Finding the strain along [111] under uniaxial stress that sets the density of NbCo4Mo (F-43m)

At which strain along [111] under uniaxial stress does the density of NbCo4Mo (F-43m) reach 9.41 g/cm³, within 0.01 g/cm³? MACE-MPA-0 calculations in MACE are used to find out. Runs are available only at 0, +1, +2 and +3 %.

We begin at 0 % and obtain 9.48 g/cm³.

Because stretching a crystal usually lowers its density, a value that is too high calls for a move toward +2 %. That run gives 9.42 g/cm³. This is within the tolerance, and the search ends.